The aim of this part is to find the share of As replaced by Sb at which the mean nearest-neighbour distance of AlGaInAs3 (Pm) reaches 2.4857 Å, to within 0.0100 Å, using PET-OMat-S+D3(BJ) calculations in UPET 0.3.1. Only the settings 0, 33.3, 66.7, 83.3 and 100 % were available for the runs.

Starting at 83.3 %, the calculation returns 2.6300 Å. The result is above the target, but with only one run it is not clear in which direction to change the setting, so I ran a second calculation at 100 %, giving 2.6858 Å. The last two runs give a straight line that meets the target at roughly 40 %, and the run at the closest available setting, 33.3 %, gives 2.5290 Å. According to a straight line through the last two points, the target lies at about 15 %. The nearest setting that can be used is 0 %, which gives 2.4852 Å. Since this result lies within the tolerance, the search was complete after four runs.